Which of 13 crystals of space group P4/mmm that contain oxygen has a density of 4.45 g/cm³, within 0.20 g/cm³? You calculate the density for one candidate at a time with PET-MAD-S 1.6 in UPET. For each candidate you already know the mean atomic mass, as listed here.

| candidate | mean atomic mass (u) |
|---|---|
| ZrSnPb2O6 | 72.03 |
| Li5CuSO2 | 18.03 |
| Sr2HfSnO6 | 56.84 |
| BaCaNb2O6 | 45.92 |
| Sr2VGaO6 | 39.19 |
| TiSnPb2O6 | 67.70 |
| HfSnPb2O6 | 80.76 |
| BaSnSO2 | 64.02 |
| CaSn2PbO6 | 58.07 |
| NbAlPb2O6 | 63.03 |
| Cd2SO | 68.22 |
| Sr3ZrHf2O9 | 57.00 |
| Mg3ZnO4 | 25.29 |

Past results for crystals of space group P4/mmm that contain oxygen guide the search. In these crystals a higher mean atomic mass mostly means a higher density.

First you compute Sr2VGaO6 and get 5.66 g/cm³.

The value is too high. Next is Mg3ZnO4, whose mean atomic mass of 25.29 u is lower, and the result is 4.47 g/cm³.

That matches the target of 4.45 g/cm³, and the search ends after two runs.